# Screening crystals of two elements for a target volume per atom

The question is which of 10 crystals of two elements has a volume per atom of 15.91 Å³, within 1.00 Å³. The volume per atom is calculated with PBE in the unnamed plane-wave code, one candidate at a time.

Here are the candidates with their mean atomic mass, which is known beforehand.

| candidate | mean atomic mass (u) |
|---|---|
| BC (I4_122) | 11.4 |
| Bi2Te (P4_2/nmc) | 181.9 |
| SnS (rock salt) | 75.4 |
| NaBe3 (Cmmm) | 12.5 |
| CuO (rock salt) | 39.8 |
| MoSe2 (fluorite) | 84.6 |
| Ga3N2 (R-3c) | 47.4 |
| HgS (WC type) | 116.3 |
| Sr2Br (Pmmn) | 85.0 |
| AgBr2 (P-4m2) | 89.2 |

A rule of thumb from earlier work on crystals of two elements: where the mean atomic mass is higher, the volume per atom is mostly larger. This guides the choice here.

Starting with Sr2Br, the result is 42.40 Å³. That is too high, so the next candidate should have a lower mean atomic mass: BC, with 11.4 u. It gives 8.59 Å³. A straight line through the last two results puts the target at a mean atomic mass of about 27.3 u. Of the remaining candidates, CuO comes nearest (39.8 u), and it gives 9.55 Å³. The result is below the target, so I moved to a crystal with a higher mean atomic mass, namely SnS (75.4 u). That gives 25.01 Å³. A linear estimate from the last two results suggests a mean atomic mass of about 54.4 u. Among those left, Ga3N2 is closest with 47.4 u. Its result is 16.43 Å³. So this crystal is the one, found after five runs.